Tuning the volume per atom of ZnHgSeS (P3m1) through the biaxial strain in the (10-10) plane

We vary the biaxial strain in the (10-10) plane for ZnHgSeS (P3m1). The goal is a volume per atom of 23.94 Å³, within 0.05 Å³. The calculations use Stillinger-Weber in LAMMPS 22 Jul 2025. Only a fixed set of settings is available. These are -3.6, -2.4, -1.2 and 0 %.

We start at -2.4 %. The result is 23.30 Å³.

Our value is too low. It is known that stretching a crystal usually gives it more volume. This points to 0 % as the next setting. With 0 %, the value is 23.92 Å³. This value is close enough to the target. No further runs are needed.